The volume per atom of CuAu7 (C2/m) should come to 17.56 Å³, within 0.02 Å³. Runs with MACE-MPA-0 in MACE 0.3.16 search for the biaxial strain in the (100) plane that gives it. We can run at 0, +1, +2 and +3 % only.

Starting at +2 % gives 17.70 Å³. Because stretching a crystal usually gives it more volume, a value that is too high points to +1 % as the next setting. It gives 17.57 Å³. The target, 17.56 Å³, is reached within tolerance, so the search ends here after two runs.